This search looks for the biaxial strain in the (0001) plane that gives La2ZnNiS6 (R-3) a volume per atom of 20.38 Å³, with a tolerance of 0.03 Å³. All runs use PBE in SIESTA. Runs are available only at 0, +1, +2 and +3 %.

A first calculation at 0 % yields 20.04 Å³.

It is known that stretching a crystal usually gives it more volume. The value so far being too low, +1 % was chosen next and gave 20.21 Å³.

By a straight line through the two latest values, the target lies at about +2.0 %. At +2 %, the nearest setting, the result is 20.37 Å³.

This meets the target of 20.38 Å³ within the tolerance, and the search stops after three runs.